The workflow calculates the maximum zone-centre phonon frequency without LO shift of 8 crystals of four elements, one at a time. It stops when a result lies within 20.0 cm⁻¹ of 353.2 cm⁻¹. The calculations use SevenNet-l3i5 in SevenNet. The table below gives the known mean atomic mass of each candidate.

```
candidate	structure	mean atomic mass (u)
Zn2AuPtGe2	R-3m	111.34
NiPd3Si3Ge	Pm	66.85
BaNiCuAs2	I-4m2	81.88
Ti2Ni2SiGe	Pmn2_1	52.31
Sc2TaNbO8	P2	40.98
HfTiCN	P4/mmm	63.09
ScAlCdTe4	I-4	99.25
Ba2TaAlO6	Fm-3m	57.86
```

Earlier results for crystals of four elements show that those with a higher mean atomic mass mostly have a lower maximum zone-centre phonon frequency without LO shift. This guides the choice of candidates.

1. The search starts with Zn2AuPtGe2. The result is 150.1 cm⁻¹.
2. The result lies below the target. The search moves to a lower mean atomic mass. The next candidate is ScAlCdTe4, with 99.25 u. It yields 299.2 cm⁻¹.
3. The value is too low. BaNiCuAs2 is calculated next, because its mean atomic mass of 81.88 u is lower. The result is 205.0 cm⁻¹.
4. BaNiCuAs2 breaks the expected tendency. Its result is further from the target than before. The mean atomic mass is therefore not the only factor. Since the value is too low, the next crystal needs a lower mean atomic mass. NiPd3Si3Ge has a mean atomic mass of 66.85 u. Its calculated value is 337.2 cm⁻¹.

This crystal is the one that was looked for. The search ends here.